The aim is a crystal with a transverse speed of sound of 1.95 km/s, within 0.10 km/s, chosen from 14 crystals of space group Pm-3m. Candidates are calculated one by one with PBE in Quantum ESPRESSO 7.5.

Here is the volume per atom of each candidate, as found in earlier calculations.

```
candidate,volume per atom (Å³)
LiNi3C,10.587
Ti3NbN4,9.926
YGa3N4,11.463
Na4Br3F,24.805
Sn4Se3S,27.073
LuY3N4,14.397
Zn3CdO4,11.181
Pb4SeS3,27.882
Na4HI3,31.995
Sc3PbC,18.927
La3InSi,37.028
ScGa3N4,10.304
ZrHf3N4,11.838
CsK3F4,22.433
```

I rely on a pattern seen earlier for crystals of space group Pm-3m: those with a larger volume per atom mostly show a lower transverse speed of sound. To begin, I calculate LuY3N4 and obtain a transverse speed of sound of 4.19 km/s. That is too high, so I turn to a crystal with a larger volume per atom: Na4HI3, at 31.995 Å³. It gives 1.69 km/s. A straight line through the last two results puts the target at a volume per atom of about 30.165 Å³. Of the crystals left, Pb4SeS3 comes nearest, at 27.882 Å³, and it gives 1.96 km/s. That is within the tolerance, so this is the crystal I was looking for.